We search for the strain along [010] under uniaxial stress at which the density of Ta2O5 (Cmmm) reaches 7.628 g/cm³ within 0.006 g/cm³, using PET-OMAD-S calculations in UPET. The available settings are limited to -2, -1, 0, +1 and +2 %.

Our starting point is 0 %, with a result of 7.609 g/cm³. We know that stretching a crystal usually lowers its density. As the present value is too low, the search continues with -1 % and obtains 7.640 g/cm³. No setting meets the tolerance. The target of 7.628 g/cm³ lies between the results for -1 % and 0 %, which are neighbouring settings, but neither result falls within the tolerance. The closer of the two is -1 %, with 7.640 g/cm³. A linear interpolation between the two results reaches the target at about -0.6 %.